At which pressure does the lattice parameter c of NiCu7 (Cmmm) reach 5.01 Å, within 0.01 Å? Calculations with PBE in SIESTA answer this. The runs are limited to 0, 4, 8, 12 and 16 GPa.

At 16 GPa, the first run yields 4.98 Å. The value so far is too low. We know that pressure usually shortens the lattice parameters. This points to 12 GPa as the next setting. It gives 5.01 Å. The tolerance is met, so the search ends. It took two runs in total.